The question here is which pressure gives AlAgSe2 (I-42d) a band gap of 1.211 eV, to within 0.010 eV. Calculations with PBE, run in GPAW, are used to answer it. We can perform runs at 0, 1.5, 3 and 6 GPa, but at no other settings.

A first calculation at 3 GPa returns 1.236 eV.
A second run at 0 GPa is needed, as the value is too high and one point alone cannot show which way to go. It yields 1.089 eV.
The target lies between the results at 0 GPa and 3 GPa, so the next run is at 1.5 GPa, between the two. It gives 1.165 eV.
The target of 1.211 eV lies between the results for 1.5 GPa and 3 GPa, which are neighbouring settings, but neither result is within the tolerance. The closest is 3 GPa, with 1.236 eV. A straight line between the two results reaches the target at about 2.5 GPa.